For SiC (R3m), we look for the biaxial strain in the (0001) plane that gives a density of 3.082 g/cm³ within 0.010 g/cm³. The density is calculated with PBEsol, using VASP. Runs can be done at 0, +1, +2 and +3 %, and at no other setting.

Run 1 is at 0 % and gives 3.216 g/cm³. At this point the result is too high. It is known that stretching a crystal usually lowers its density. Applying this, the next setting is +2 %, and the run gives 3.103 g/cm³. Continuing in the same direction, we run at +3 %. The result is 3.049 g/cm³. The search ends without a match. The target of 3.082 g/cm³ lies between the results for the neighbouring settings +2 % and +3 %, but neither result is within the tolerance. The closer of the two is +2 %, with 3.103 g/cm³. A straight line between the two results reaches the target at about +2.4 %.